We determine the share of S replaced by Te at which ZnS (wurtzite) has a lattice parameter a of 3.784 Å. The tolerance is 0.006 Å. Calculations use r2SCAN+D3(BJ) as implemented in the unnamed plane-wave code. Calculations are available only at 0, 5.56, 12.5 and 25 %.

Our first run uses 25 % and returns 3.915 Å. The opening run, at an extreme setting, returns too high a value. This leaves settings on one side only. With 5.56 %, the result is 3.814 Å. The change moved toward the target but fell short. The next run goes further, to 0 %. This yields 3.786 Å. It matches 3.784 Å within the tolerance. The search ends after three runs.